## Elemental crystals: search by elastic constant C13

This section searches 14 elemental crystals for an elastic constant C13 of 58.40 GPa within 4.00 GPa, calculating one candidate after another with PET-MAD-S 1.6 in UPET. Values of volume per atom for the candidates, from earlier calculations:

| candidate | structure | volume per atom (Å³) |
|---|---|---|
| Si | diamond | 20.2 |
| Te | P3_121 | 36.5 |
| Ti | P6/mmm | 17.1 |
| Pd | hcp | 15.0 |
| Ta | P6/mmm | 18.2 |
| Pd | P6_3/mmc | 14.9 |
| Ag | hcp | 17.5 |
| Li | R-3m | 21.1 |
| Pb | hcp | 31.3 |
| Sn | P6_3/mmc | 35.6 |
| Si | P6_3/mmc | 20.2 |
| Te | P3_221 | 36.5 |
| Mg | hcp | 22.8 |
| Zr | hcp | 23.6 |

Among elemental crystals, a larger volume per atom has in earlier results mostly gone with a lower elastic constant C13. The choice of candidates follows this rule.

The first run, on Mg, yields 18.29 GPa.

The result falls short of the target. The next candidate has a smaller volume per atom: Pd (P6_3/mmc) (14.9 Å³), giving 124.76 GPa.

Since the value lies above the target, Li is chosen for its larger volume per atom of 21.1 Å³. It yields 3.91 GPa.

A straight line through the last two results puts the target at a volume per atom of about 18.3 Å³. Of the crystals left, Ta comes nearest, with 18.2 Å³, and gives 103.50 GPa.

The value is above the target, which calls for a larger volume per atom. Si (diamond), at 20.2 Å³, gives 59.58 GPa.

The tolerance is met, and this crystal is the one looked for. The search took five runs.